Find the biaxial strain in the (0001) plane that brings the strain normal to the plane of CaHgSO (P6_3mc) to 0.8 % within 0.2 %. Calculations use r2SCAN in VASP. Only -1.6, -0.8, +0.8 and +1.6 % may be used as settings for the runs.

We start at +1.6 % and obtain -1.5 %. So far the result is too low, and a crystal that is stretched in a plane usually gets thinner across it. This points to -0.8 %, where we obtain 0.8 %. That lies within the tolerance, and the search is complete after two runs.